Using the unnamed code at the r2SCAN level, we searched for the pressure giving LaAlO3 (R-3c) a shortest interatomic distance of 1.911 Å, within 0.003 Å. Only -2, 0, 4.2, 9 and 60 GPa can be used as settings for the runs.

Starting at 0 GPa, we obtain 1.903 Å. So far the result is too low, and pressure usually brings the atoms closer together. That points to −2 GPa, which gives 1.910 Å. That meets the tolerance, and the search finishes after two runs.